## Searching crystals that contain arsenic for a target elastic constant C44

Among 10 crystals that contain arsenic, I looked for one with an elastic constant C44 of 9.04 GPa, within 2.00 GPa. I calculated the elastic constant C44 with PET-OMat-S in UPET, one candidate at a time.

Here are the candidates with their mean nearest-neighbour distance, as found in earlier calculations:

| candidate | structure | mean nearest-neighbour distance (Å) |
|---|---|---|
| ZnSnAs2 | P3m1 | 2.5503 |
| Ga6AsN5 | P31m | 2.0174 |
| Al3In2As3P2 | R3m | 2.4596 |
| Ga3InAs4 | P3m1 | 2.5168 |
| LaZn2SnAs | P4/nmm | 2.7585 |
| CsCu4As3 | P4/mmm | 2.5849 |
| GaIn2As3 | I-4m2 | 2.5976 |
| Al4As3P | P-43m | 2.4348 |
| Cs6AsP | P-6m2 | 3.6887 |
| ScAlAs2 | R3m | 2.5265 |

For crystals that contain arsenic, the earlier data suggest a pattern: the mean nearest-neighbour distance and the elastic constant C44 mostly move in opposite directions. So when I needed a lower elastic constant C44, I looked at candidates with a larger mean nearest-neighbour distance.

The search began with ZnSnAs2, which gave an elastic constant C44 of 19.63 GPa.

Since the result was too high, the next candidate needed a larger mean nearest-neighbour distance. I chose GaIn2As3, with 2.5976 Å, and got 36.13 GPa.

Here GaIn2As3 went the wrong way, contrary to the rule of thumb. Clearly more than the mean nearest-neighbour distance matters, and I went on from there. Since the result was too high, the next candidate needed a larger mean nearest-neighbour distance. I chose LaZn2SnAs, with 2.7585 Å, and got 9.96 GPa.

With this result within the tolerance, the search is over after three runs, and this is the crystal I was after.